## Finding the biaxial strain in the (10-10) plane that sets the volume per atom of Se (P3_221)

The volume per atom of Se (P3_221) should come to 24.057 Å³, give or take 0.020 Å³. We vary the biaxial strain in the (10-10) plane and compute the volume per atom with vdW-DF-cx in VASP. Calculations exist for -3.6, -2.4, -1.2 and 0 % and for no other settings.

A first calculation at 0 % returns 24.224 Å³. So far the result is too high. We know that stretching a crystal usually gives it more volume. This points to -2.4 %, which gives 23.908 Å³.

A straight line through the last two points gives about -1.3 %. The nearest available setting is -1.2 %. It yields 24.045 Å³. The run at -1.2 % gives 24.045 Å³, which meets the target of 24.057 Å³. In all, three runs were needed.